To find a transverse speed of sound of 3.083 km/s within 0.060 km/s among 13 crystals that contain phosphorus, the candidates are calculated one by one with PET-OMat-S+D3(BJ) in UPET. The candidates and their known mean atomic mass are listed in the table below.

<table>
<tr><th>candidate</th><th>structure</th><th>mean atomic mass (u)</th></tr>
<tr><td>AlGaIn2P4</td><td>P-4m2</td><td>56</td></tr>
<tr><td>AlIn3Sb2P2</td><td>Amm2</td><td>85</td></tr>
<tr><td>BaNb2P2O11</td><td>R-3m</td><td>35</td></tr>
<tr><td>In5AsP4</td><td>Imm2</td><td>77</td></tr>
<tr><td>Al2InSbP2</td><td>Imm2</td><td>59</td></tr>
<tr><td>AlInBiP</td><td>R3m</td><td>95</td></tr>
<tr><td>Al3Ga2As3P2</td><td>Imm2</td><td>51</td></tr>
<tr><td>AlGa3InAsP4</td><td>Cm</td><td>55</td></tr>
<tr><td>GaIn5P6</td><td>P3m1</td><td>69</td></tr>
<tr><td>Ga2B2Sb2AsP</td><td>Pm</td><td>64</td></tr>
<tr><td>Ba2PI</td><td>R-3m</td><td>108</td></tr>
<tr><td>Al5As2P3</td><td>I-4m2</td><td>38</td></tr>
<tr><td>Al2InAs2P</td><td>I-4m2</td><td>58</td></tr>
</table>

Within crystals that contain phosphorus, earlier results link a higher mean atomic mass to a smaller value of transverse speed of sound in most cases. The candidates are chosen accordingly.

1. For In5AsP4, the first candidate, the calculation gives 2.450 km/s.
2. The result lies below the target. The search therefore moves to AlGa3InAsP4, whose mean atomic mass is lower at 55 u, and obtains 3.183 km/s.
3. The last two results, joined by a straight line, point to a mean atomic mass of about 58 u. Al2InAs2P, with 58 u, is the closest remaining candidate and gives 2.901 km/s.
4. Too low a value calls for a lower mean atomic mass, so AlGaIn2P4 (56 u) follows. It gives 2.991 km/s.

No untried candidate has a mean atomic mass between 55 u and 56 u, which is the range that the guiding rule and the results so far indicate for the wanted crystal. The search therefore stops at this point. Its closest result was the value of 2.991 km/s for AlGaIn2P4.